We ask what biaxial strain in the (0001) plane brings the density of In6Au2Sn (P-3m1) to 8.076 g/cm³, allowing a deviation of 0.008 g/cm³. The answer is sought through calculations with SevenNet-0 in SevenNet. Only the settings -1.2, 0, +1.2 and +2.4 % are open to calculation, which means that the value in question has to be located within this fixed set.

A first calculation at -1.2 % yields 8.239 g/cm³.
It is known that stretching a crystal usually lowers its density. With the current value too high, this fixes the side on which the search must continue, and the run with 0 % returned 8.190 g/cm³.
Drawing a straight line through the last two points, one expects the target near +2.8 %. The run at +2.4 %, the nearest setting to this, yields 8.080 g/cm³.
The result falls within the tolerance of the target, and the search is complete after three runs.